Among 11 films with (001) faces, one with an ionisation energy of 6.604 eV, within 0.100 eV, was sought by calculating candidates in sequence with VASP and PBE+rVV10L. The crystal structures were relaxed beforehand with a different method, PBE.

Earlier calculations give the band gap for every candidate, as shown below.

```
candidate,crystal structure,film,band gap (eV)
HfSnO4(001),P2/c,7.9 Å,2.1
TiO2(001),Pnma,9.1 Å,2.4
CaMgZnO3(001),–,"9 Å, Ca at the surface",1.2
ZrSiO4(001),I4_1/a,8.0 Å,4.0
MgZnCdO3(001),–,"9 Å, Cd at the surface",0.2
LuN(001),rock salt,4.7 Å,0.7
LuTaO4(001),P2/c,5.2 Å,3.2
TlBr(001),rock salt,16.9 Å,2.4
Ge(001),P4_32_12,"8.9 Å, H-capped",1.3
MgTiN2(001),Pnma,7.1 Å,1.6
Mg2ZnO3(001),–,"9 Å, Mg at the surface",1.2
```

Earlier results for films with (001) faces show that those with a larger band gap mostly have a higher ionisation energy, and I used this to guide the choice.

A first calculation for LuTaO4(001) gave 6.766 eV. As the result was above the target, the next candidate needed a smaller band gap. TiO2(001), with 2.4 eV, gave 6.590 eV. That places the crystal within the tolerance, and the search among the candidates ended there.